# Finding a target minimum direct gap among crystals of three elements

Goal: among 12 crystals of three elements, find one with a minimum direct gap of 3.922 eV within 0.200 eV. Each candidate is calculated in turn with HSE06 using VASP. Geometries come from an earlier relaxation with r2SCAN. Listed below: the known mean atomic mass of all candidates.

```
candidate	mean atomic mass (u)
Tl2SnF6 (Fm-3m)	71.3
GaSnBr5 (Immm)	84.0
Sr2PdO3 (Immm)	54.9
ScOF (P2_1/c)	26.7
ScAl3O6 (Cm)	22.2
Zn3CdSe4 (P-4m2)	78.1
Lu2H2C (I-4m2)	72.8
LaSO (Cmce)	62.3
CsSnBr3 (cubic perovskite)	98.3
Sr3SiO (Pm-3m)	61.4
AlGa3P4 (R3m)	45.0
Al3GaO6 (R-3)	24.7
```

The choice is guided by earlier results for crystals of three elements: where the mean atomic mass is higher, the minimum direct gap is mostly smaller.

1. First up: Lu2H2C, with a minimum direct gap of 2.137 eV.
2. With the value too low, Sr2PdO3 is tried next for its lower mean atomic mass of 54.9 u. Result: 2.266 eV.
3. Too low. Turning to a lower mean atomic mass, the next candidate is ScOF (26.7 u), which gives 6.505 eV.
4. From the last two results, a straight line points to a mean atomic mass near 43.9 u. Running AlGa3P4, at 45.0 u, gives 2.664 eV.

Search closed without a match. Based on the results so far and the rule guiding the search, the wanted crystal should have a mean atomic mass between 26.7 u and 45.0 u, but no untried candidate falls in that range. The closest result was that of AlGa3P4, at 2.664 eV.